## Finding a target formation energy among crystals of three elements

Which of 9 crystals of three elements has a formation energy of −0.61 eV/atom, within 0.06 eV/atom? The formation energy is calculated for one candidate at a time with PBE in VASP 6.6.1.

Earlier calculations give the mean nearest-neighbour distance of each candidate:

\begin{tabular}{lrr}
\hline
candidate & structure & mean nearest-neighbour distance (Å) \\
\hline
TiCu2Ag & Heusler & 2.658 \\
CdSnSe2 & P4/mmm & 2.945 \\
Na2TiCl6 & Fm-3m & 2.590 \\
MnZnO2 & Pmc2\_1 & 2.021 \\
Ge3SnPb4 & R3m & 2.783 \\
TaWB2 & R-3m & 2.254 \\
Si3Sn2Pb3 & R3m & 2.722 \\
Fe2NiPt & P2/m & 2.600 \\
Mg2InTl & F-43m & 3.222 \\
\hline
\end{tabular}

Trend from earlier results, limited to crystals of three elements: larger mean nearest-neighbour distance, mostly higher formation energy. Candidates are picked accordingly.

1. For Fe2NiPt, the first candidate, the formation energy comes out as −0.08 eV/atom.
2. The result exceeds the target. Next is a crystal with a smaller mean nearest-neighbour distance, TaWB2 (2.254 Å), which gives −0.43 eV/atom.
3. Linear estimate: mean nearest-neighbour distance about 2.076 Å. Nearest remaining candidate: MnZnO2, at 2.021 Å. Result: −1.37 eV/atom.

Outcome: none. Interval for the mean nearest-neighbour distance, from the results and the search rule: 2.021 Å to 2.254 Å. Untried candidates in that interval: none. Closest result: TaWB2, −0.43 eV/atom.